The aim here is to find the pressure at which VPbO3 (cubic perovskite) has a density of 9.16 g/cm³, within 0.02 g/cm³. The calculations use PBEsol in the unnamed code. Keep in mind that results exist only at -2, -1, 0, 0.3, 0.7, 1.5, 3, 5, 7.5 and 10 GPa.

The first run, at 0 GPa, gives 8.94 g/cm³.

The value so far is too low. Since pressure raises the density, the next setting to try is 5 GPa, which gives 9.15 g/cm³.

That meets the target: at 5 GPa the value is 9.15 g/cm³, after two runs.